Search for a target volume per atom among crystals that contain oxygen

This section searches 15 crystals that contain oxygen for a crystal with a volume per atom of 10.39 Å³, allowing a deviation of 0.40 Å³. Calculations with PBEsol in VASP are carried out for one candidate after another. Each candidate's mean atomic mass is known beforehand and appears in the following table.

```
candidate     structure  mean atomic mass (u)
CuO            P4_2/mnm                 39.77
NaVSeO             Pmm2                 42.23
LiNbAgBiO6           R3                 51.27
ZrTiO4            P-3m1                 33.85
SiGe3O8              C2                 31.16
MgZnSn2O6            R3                 42.31
Ni2P2O7          P2_1/c                 26.48
LuVO4          I4_1/amd                 48.32
KScRu2O6         P4/mmm                 38.22
MgSn4O5          P6_3mc                 57.91
LaTaSn2O6         Fm-3m                 65.33
Ag2HIO             Pnma                 71.93
Sc2Zn2AlInO8         Cm                 35.03
TiFeO3              R-3                 30.34
BaYCoCuO5          P4mm                 47.63
```

Earlier results for crystals that contain oxygen show that those with a higher mean atomic mass mostly have a larger volume per atom. This guides the choice of candidates. The first candidate is ZrTiO4, whose volume per atom comes out as 27.26 Å³. The result lies above the target, so the search turns to Ni2P2O7, whose mean atomic mass of 26.48 u is lower. Its calculated value is 10.21 Å³. This is close enough to the target of 10.39 Å³, and the search among the crystals ends here.